The ionisation energy of films that contain silicon and selection of a candidate with the target value

For a set of 11 films that contain silicon, a candidate with an ionisation energy of 6.062 eV, within 0.100 eV, was sought. The calculations were performed with Quantum ESPRESSO 7.5 and LDA, one candidate at a time. The atomic positions and cell parameters had been optimized with PBEsol before these calculations were performed. Earlier calculations provide the band gap for every candidate. These values are given below.

\begin{tabular}{lrrr}
\hline
candidate & crystal structure & film & band gap (eV) \\
\hline
GeSiC2(11-20) & R3m & 9.5 Å, H-capped & 2.083 \\
TiSiC2(11-20) & P6\_3mc & 8.1 Å & 0.598 \\
SiGe(11-20) & R-3m & 7.9 Å, H-capped & 1.117 \\
Si5Ge(100) & Imm2 & 7.8 Å, H-capped & 1.088 \\
Si3N4(0001) & P6\_3/m & 7.3 Å & 1.891 \\
MgSiO3(001) & C2/c & 4.9 Å & 3.348 \\
SiGeO4(100) & P-42\_1m & 8.6 Å & 2.940 \\
SiGe3H(010) & – & 13 Å, H-capped, H at the surface & 0.235 \\
AlGaSi2O7(001) & – & 9 Å, Ga at the surface & 3.989 \\
ScAlSi2O7(001) & – & 9 Å, Sc at the surface & 2.452 \\
SiC(10-10) & wurtzite & 10.7 Å, H-capped & 2.624 \\
\hline
\end{tabular}

Among films that contain silicon, a larger band gap has been found in earlier results to go mostly with a higher ionisation energy, and the selection was guided accordingly.

The calculation for TiSiC2(11-20), chosen as the first candidate, yielded 4.586 eV.

The value being below the target, the next candidate was Si3N4(0001), which has a larger band gap (1.891 eV). It gave 6.068 eV.

This crystal is therefore the one that was sought, and the search was ended.